## A search of crystals that contain aluminium for a prescribed bulk modulus

The aim is to identify, among 15 crystals that contain aluminium, a crystal with a bulk modulus within 7.00 GPa of 152.97 GPa. The bulk modulus is obtained with MACE-MPA-0 in MACE for a single candidate at a time. For each of the candidates, the formation energy is already known from previous calculations and is shown below.

| candidate | formation energy (eV/atom) |
|---|---|
| Al6Cu2Ru (I4/mmm) | −0.25 |
| Al5Hg (P2/m) | 0.10 |
| Al2Ga3Bi2As3 (R3m) | −0.15 |
| TiAlRu (I4mm) | −0.64 |
| Al2InCuO4 (P-6m2) | −2.21 |
| Al5Ga3Au4 (P-43m) | −0.35 |
| AlGa4As5 (R3m) | −0.38 |
| AlNiCu (P3m1) | −0.16 |
| Al2B4PN5 (C222) | −0.72 |
| Al2InCu3O6 (C2/m) | −1.86 |
| Al4GaSb5 (Cm) | −0.17 |
| Al5InAs5P (Cm) | −0.45 |
| AlGaAg2O4 (P-6m2) | −1.73 |
| ScAlGaN3 (P3m1) | −1.04 |
| Ti4Al3C6 (P6_3/mmc) | −0.54 |

For crystals that contain aluminium, previous results indicate that the bulk modulus is mostly lower where the formation energy is higher. The choice of the next candidate is based on this trend.

The first calculation concerns Al2B4PN5, and the result is 216.10 GPa. Since the value is too high, Al5Hg is calculated next, its formation energy (0.10 eV/atom) being higher. The result is 65.22 GPa. According to a linear estimate, a formation energy of approximately −0.38 eV/atom should meet the target. The nearest of the remaining crystals is AlGa4As5, whose formation energy is −0.38 eV/atom, and the calculation gives 68.54 GPa. The value lies below the target. The search therefore turns to TiAlRu, whose formation energy of −0.64 eV/atom is lower, and obtains 148.25 GPa. This value agrees with the target of 152.97 GPa within the tolerance, so this crystal is the one sought.